We search 12 crystals that contain nitrogen for a minimum direct gap of 1.457 eV, with a tolerance of 0.200 eV, calculating one candidate at a time with HSEsol in VASP 6.6.1. Before these calculations, all structures were relaxed using PBEsol. The following table gives the known mean atomic mass for each candidate.

| candidate | structure | mean atomic mass (u) |
|---|---|---|
| ZnGeN2 | P3m1 | 42 |
| AlN | WC type | 20 |
| GaIn3N4 | Cm | 59 |
| Ti2N2O | Cmc2_1 | 28 |
| AlBN2 | P3m1 | 16 |
| AlN | NiAs type | 20 |
| YSc5N6 | P2/m | 33 |
| Cu4BN2Cl | P4/mmm | 41 |
| AlB2N3 | Cmc2_1 | 15 |
| Al2GaBN4 | Pm | 24 |
| Y2InN3 | P-3m1 | 56 |
| YSc2InN4 | I-4m2 | 44 |

To guide the choice, we rely on earlier results for crystals that contain nitrogen: where the mean atomic mass is higher, the minimum direct gap is mostly smaller.

The search begins with ZnGeN2, for which the result is 0.506 eV. To bring the value up, we pick a crystal with a lower mean atomic mass: YSc5N6, at 33 u. This gives 0.803 eV. The value lies below the target, and the next choice is therefore Ti2N2O, with a lower mean atomic mass of 28 u. Its result is 3.286 eV. Over three runs, no crystal matched. Taking the results and the search rule together, the mean atomic mass of the crystal sought ought to lie between 28 u and 33 u. No candidate left untried has a value in that range, so the search ends here. The best result was 0.803 eV, for YSc5N6.